# Finding the share of Cd replaced by Zn that gives Cd3Br4F2 (I4/mmm) a target lattice parameter a

For Cd3Br4F2 (I4/mmm), find the share of Cd replaced by Zn that gives a lattice parameter a of 7.474 Å, to within 0.020 Å. You compute each setting with PBEsol in VASP. Only the settings 0, 33.3, 66.7 and 100 % are available for runs.

A first calculation at 0 % gives 7.926 Å. The first value is too high, and the setting behind it already lies at the edge of the range. The remaining candidates all lie on one side, and 66.7 % comes next. It yields 7.540 Å. The last step went the right way but not far enough, so the next run goes further, to 100 %. It gives 7.469 Å. The value is within the tolerance, and the search ends after three runs.